At which biaxial strain in the (001) plane does the volume per atom of TaNbMo2P4 (Amm2) come to 14.87 Å³ within 0.04 Å³? This was determined from a series of r2SCAN calculations performed with VASP 6.6.1. Runs are available at -1.5, 0, +1.5 and +3 % and at no other settings.

The first run, at 0 %, gives 15.14 Å³.

Given that stretching a crystal usually gives it more volume, and that the value found so far is too high, the search continues at -1.5 %. The result there is 14.89 Å³. This lies within the tolerance, and the search ends here.